Problem: find the biaxial strain in the (001) plane for which the strain normal to the plane of KTaO3 (cubic perovskite) equals 0.7 % within a tolerance of 0.1 %. Calculations use PBE in GPAW. Consider only -2, -1, +1 and +2 %, since runs at any other setting are not possible here.

The first run, at +2 %, gives -0.7 %. The current result is too low. It is known that a crystal that is stretched in a plane usually gets thinner across it. The search therefore moves to +1 %, which gives -0.3 %.

Right direction, too small a step. At -1 % the calculation gives 0.4 %. The line through the two most recent results meets the target at roughly -1.9 %. Rounded to an available setting, this is -2 %, giving 0.7 %. The tolerance is satisfied, and the search is complete.

For reference, every run is collected in the following table, in order of execution.

| strain (%) | normal strain (%) |
|---|---|
| 2 | -0.7 |
| 1 | -0.3 |
| -1 | 0.4 |
| -2 | 0.7 |